At what biaxial strain in the (0001) plane does the in-plane stress of Cs6Cl4O (R-3c) come to 0.438 GPa, within 0.050 GPa? This is answered by calculations with PET-OMat-S+D3(BJ), carried out in UPET 0.3.1. The settings covered by the runs are -2, -1, +1 and +2 %. No other settings can be checked with this data.

The first run, at −1 %, gives −0.255 GPa.

We know that more stretching needs more tensile stress. With the value so far too low, the next run is placed at +2 %. It gives 0.428 GPa.

That lies close enough to the target of 0.438 GPa, so no further runs are needed.